## A search among crystals that contain sulfur for a given effective hole mass

The following question is considered: which of 11 crystals that contain sulfur has an effective hole mass of 0.176 mₑ, within 0.020 mₑ? The effective hole mass is obtained with LDA in VASP, one candidate after another. The structures used here had previously been relaxed with r2SCAN+D3(BJ). Values of the band gap are available from earlier calculations for all candidates and are summarised in the following table.

```
candidate       structure  band gap (eV)
In3TeSeS               Cm            0.4
Al5Ga3Te3Se3S2         Pm            0.9
Sn2SeS3              C2/m            0.8
Al8Te3Se3S2            Pm            0.9
W2Mo2Te5S3             Pm            0.7
Al8Se5S3               Cm            1.1
Bi4Te2SeS3             Pm            0.9
W4Se3S5                Pm            0.9
In8Se5S3               Cm            0.4
Ga8Te3Se3S2            Pm            0.5
ZrHf3Se3S5             Pm            0.5
```

Earlier results for crystals that contain sulfur show that those with a larger band gap mostly have a larger effective hole mass. This is used to guide the choice of candidates. The first candidate is Al5Ga3Te3Se3S2, for which an effective hole mass of 0.297 mₑ is obtained. To lower the result, a crystal with a smaller band gap is required, and Sn2SeS3, with 0.8 eV, is selected. It gives 0.435 mₑ. Against the expectation from the rule of thumb, the value for Sn2SeS3 lies further from the target. It follows that the band gap is not all that matters, and further candidates are examined. A crystal with a smaller band gap is needed because the last value is too high. The choice falls on W2Mo2Te5S3 (band gap 0.7 eV), which gives 2.170 mₑ. For W2Mo2Te5S3, the result departs from the target instead of approaching it. The band gap therefore cannot be the sole guide, and the search goes on. A crystal with a smaller band gap is needed because the last value is too high. The choice falls on In3TeSeS (band gap 0.4 eV), which gives 0.177 mₑ. This crystal meets the target of 0.176 mₑ within the tolerance and is thus the one that was sought. The search required four runs.